Among 14 films with (111) faces, I wanted to find one with a surface energy of 0.677 J/m², allowing 0.100 J/m². Rather than calculating all of them, I computed the surface energy with PET-OMat-S in UPET 0.3.1 for one candidate after another. From earlier calculations, the mean nearest-neighbour distance of each candidate is already known. I list these values in the following table.

| candidate | crystal structure | film | mean nearest-neighbour distance (Å) |
|---|---|---|---|
| Ba(111) | fcc | 10.7 Å | 4.4577 |
| Cs2ZrI6(111) | Fm-3m | 6.7 Å | 3.1343 |
| Fe(111) | bcc | 4.9 Å | 2.3780 |
| TiPt3(111) | Cu3Au type | 11.3 Å | 2.7084 |
| Ta(111) | bcc | 6.6 Å | 2.7229 |
| FeNi3(111) | Cu3Au type | 6.0 Å | 2.4716 |
| Mo(111) | bcc | 8.1 Å | 2.5839 |
| CoPd3(111) | Cu3Au type | 4.5 Å | 2.5814 |
| Fe3Pt(111) | Cu3Au type | 8.6 Å | 2.5970 |
| Al3Co(111) | Cu3Au type | 6.5 Å | 2.5887 |
| Na2Te(111) | antifluorite | 8.4 Å | 3.1267 |
| ScAl3(111) | Cu3Au type | 7.1 Å | 2.8672 |
| Au(111) | fcc | 9.4 Å | 2.9303 |
| Ga2Au(111) | antifluorite | 14.3 Å | 2.6665 |

For films with (111) faces, previous results indicate that the surface energy is mostly lower when the mean nearest-neighbour distance is larger. This tells me which candidate to take next.

For Fe3Pt(111), the first candidate, I obtain 1.959 J/m². This is too high, so I turned to a crystal with a larger mean nearest-neighbour distance: Cs2ZrI6(111), whose mean nearest-neighbour distance is 3.1343 Å. It gives 0.024 J/m². The straight line through the previous two points meets the target at a mean nearest-neighbour distance near 2.9530 Å. I chose Au(111), at 2.9303 Å, as the nearest remaining candidate and found 0.636 J/m². This crystal is the one sought, and three runs were enough to find it.